One at a time, candidates from 11 crystals of space group Cm are calculated with PBEsol in GPAW 26.7.0 until one shows a minimum direct gap of 0.80 eV, within 0.10 eV. The structures entering these calculations are those obtained earlier by relaxation with r2SCAN. The mean atomic mass of each candidate is already known and is listed below.

```
candidate    mean atomic mass (u)
CaMg2CdO4                   33.14
Ge2TeSe                     87.96
AlGaIn2P4                   56.28
ScAl3N4                     22.74
LuNb2AlO8                   42.98
Cd6Se5S                     91.78
AlGaIn2As4                  78.25
AlGaIn2N4                   47.80
MgCu2SiSe3S                 56.06
Sc2GeSnO7                   35.75
CaMg2CdTe4                  88.94
```

The choice of candidates rests on earlier results for crystals of space group Cm: in these, a higher mean atomic mass usually comes with a smaller minimum direct gap. First, CaMg2CdO4 is calculated. Its minimum direct gap comes out as 1.87 eV. Since the value is too high, MgCu2SiSe3S is chosen next for its higher mean atomic mass of 56.06 u. It yields 0.87 eV. It is thus the crystal that was looked for.